Density of Mg2AgPd (P4/mmm) as a function of biaxial strain in the (110) plane

Calculations with PBE in the unnamed plane-wave code are used to identify the biaxial strain in the (110) plane that brings the density of Mg2AgPd (P4/mmm) to 6.22 g/cm³, within 0.02 g/cm³. Calculations can be performed only at the following settings: 0, +1.2, +2.4 and +3.6 %.

At +2.4 %, the first run produces a value of 6.11 g/cm³.
It is known that stretching a crystal usually lowers its density. As the value at this stage is too low, the search proceeds to 0 %, which gives 6.27 g/cm³.
A straight line through the last two runs reaches the target at about +0.8 %. The nearest available setting is +1.2 %, which gives 6.19 g/cm³.
The settings 0 % and +1.2 % are adjacent among those available, and the target of 6.22 g/cm³ lies between their results, yet neither result falls within the tolerance. The closer of the two is +1.2 %, with 6.19 g/cm³. Linear interpolation between the two results places the target at about +0.8 %.